Finding the biaxial strain in the (0001) plane that gives SiC (P3m1) the volume per atom I want

The question is at which biaxial strain in the (0001) plane the volume per atom of SiC (P3m1) reaches 9.96 Å³, within 0.03 Å³, and Vashishta calculations in LAMMPS are used to find it. Only -2.4, -1.2, 0, +1.2 and +2.4 % are available as settings for the runs.

The first run, at 0 %, gives 10.30 Å³.
Because stretching a crystal usually gives it more volume, a result that is too high points toward -2.4 %. Running that setting gives 9.97 Å³.
That meets the target within the tolerance, so we can stop here.